## Dependence of the band gap of TlAg3Se2 (C2/m) on biaxial strain in the (001) plane

To locate the biaxial strain in the (001) plane that brings the band gap of TlAg3Se2 (C2/m) to 0.63 eV (tolerance 0.01 eV), we carried out a series of r2SCAN calculations with VASP 6.6.1. Calculations are available only at the following settings: -2.4, -1.6, -0.8 and 0 %.

The first run, at 0 %, gives 0.67 eV. A value above the target at the limiting setting restricted the search to the settings on the opposite side. Accordingly, -1.6 % was chosen for the second run, and it gave 0.59 eV. Drawing a straight line through the two most recent runs gives an estimate of about -0.80 %. The nearest setting available is -0.8 %, which yields 0.63 eV. The result is within the tolerance, so no further runs were required.